**Finding the biaxial strain in the (001) plane that gives Li2TaNbO6 (C2) the wanted minimum direct gap**

For Li2TaNbO6 (C2), we search for the biaxial strain in the (001) plane that gives a minimum direct gap of 5.648 eV within 0.007 eV, calculating each setting with HSE06@PBE in GPAW 26.7.0. Keep in mind that the geometries come from an LDA relaxation carried out beforehand. Keep in mind that calculations are available only at -2.25, -1.5, -0.75 and 0 %, so the answer has to be one of these settings.

We start at 0 % and obtain 5.723 eV. Result of the first run, at an extreme setting: too high. Settings on one side are therefore excluded, and -0.75 % is run next. It gives 5.682 eV. From the last two runs, a linear estimate gives roughly -1.37 %. The closest available choice is -1.5 %, where we find 5.643 eV. The result lies within the tolerance, and we are done.